# Finding the share of Te replaced by S that gives Bi2Sb2Te5Se (single layer) a chosen lattice parameter b

Which share of Te replaced by S gives Bi2Sb2Te5Se (single layer) a lattice parameter b of 7.028 Å, within 0.030 Å? To find out, we calculate the lattice parameter b with PET-OMAD-S in UPET 0.3.1 at several settings. The choice is restricted to 0, 20, 60, 80 and 100 %, since these are the only settings at which a run can be made.

The search opens with a run at 100 %, which gives 6.850 Å. Starting at an end of the range gave a value that was too low. That leaves a single direction to search in, and the next choice is 60 %. It yields 7.008 Å. This is within the tolerance, and the search ends here after two runs.